One candidate at a time, LDA calculations in FLEUR give the density of states near the Fermi level of 9 crystals that contain mercury, until one reaches 0.299 states/eV per atom within 0.020 states/eV per atom. The crystal structures were relaxed beforehand with r2SCAN+D3(BJ). The candidates, with their known mean atomic mass:

| candidate | structure | mean atomic mass (u) |
|---|---|---|
| HgI | zinc blende | 163.7 |
| HgCl | rock salt | 118.0 |
| HgF | rock salt | 109.8 |
| Hg2SnPbO5 | P3m1 | 89.7 |
| HgF | wurtzite | 109.8 |
| HgI | CsCl type | 163.7 |
| HgI | rock salt | 163.7 |
| HgCl | CsCl type | 118.0 |
| HgF | zinc blende | 109.8 |

In crystals that contain mercury, earlier results link a higher mean atomic mass mostly to a higher density of states near the Fermi level. This trend guides which candidate comes next. The first candidate is HgI (CsCl type), with a density of states near the Fermi level of 0.331 states/eV per atom. The result is too high. Next is HgCl (rock salt), whose mean atomic mass is lower (118.0 u), giving 0.576 states/eV per atom. With HgCl (rock salt), the result moved away from the target despite its mean atomic mass. The mean atomic mass is thus only a partial guide, and the search proceeds. To lower the result, Hg2SnPbO5 is chosen for its lower mean atomic mass of 89.7 u. It gives 0.174 states/eV per atom. Too low, so we move to a higher mean atomic mass: HgF (wurtzite), with 109.8 u, gives 0.296 states/eV per atom. The result meets the target of 0.299 states/eV per atom within tolerance, and the search ends with this crystal after four runs.